A series of GFN1-xTB calculations with tblite 0.8.0 was used to identify the biaxial strain in the (11-20) plane at which the density of GaAlP2 (R3m) comes to 2.923 g/cm³, within 0.006 g/cm³. Calculations are available only at the following settings: 0, +1, +2 and +3 %.

An initial calculation at 0 % yields 3.004 g/cm³. Because stretching a crystal usually lowers its density, a value that is too high indicates on which side the target lies. The next run was therefore made at +1 % and yielded 2.963 g/cm³. Drawing a straight line through the two most recent runs gives an estimate of about +2.0 %. The nearest setting available is +2 %, which yields 2.920 g/cm³. With the target of 2.923 g/cm³ reproduced within the tolerance, the search is complete.